**Volume per atom of Al3Ir (P6_3/mmc) as a function of biaxial strain in the (0001) plane**

At which biaxial strain in the (0001) plane does the volume per atom of Al3Ir (P6_3/mmc) reach 14.50 Å³, within 0.06 Å³? We answer this with r2SCAN calculations in VASP. The accessible settings are restricted to -4.5, -3, -1.5 and 0 %.

We begin at 0 % and obtain 15.27 Å³. The value is too high. Since stretching a crystal usually gives it more volume, the next setting is −3 %, which gives 14.50 Å³. This is within tolerance, and the search ends.